Question: which of 10 crystals of three elements reaches a minimum direct gap of 3.57 eV, within 0.08 eV? I compute candidates one by one using LDA in CP2K 2026.2. Structures had been relaxed with PBEsol prior to these runs.

For guidance, here is the mean atomic mass of each candidate, known beforehand.

```
candidate,mean atomic mass (u)
YCu3Te3 (R-3),95
GaHO2 (Pnma),26
Si7SnC8 (Pm),26
La3AlO6 (R32),54
ZrTi3O8 (C222),30
SiBi12O20 (I23),87
KAlTe2 (I4/mcm),80
TiGeO4 (Pmn2_1),31
MgSnO3 (R-3),38
Mg4ZnO5 (C2/m),24
```

Among crystals of three elements, a higher mean atomic mass has mostly gone with a smaller minimum direct gap in earlier results. This guides which candidate I try next. I start with Mg4ZnO5, which gives 3.71 eV. The result is above the target. Next is ZrTi3O8, whose mean atomic mass is higher at 30 u. It gives 2.13 eV. Since the value falls short, I move to a lower mean atomic mass and choose GaHO2 (26 u). The result is 3.56 eV. It matches the target of 3.57 eV, and I stop after three runs.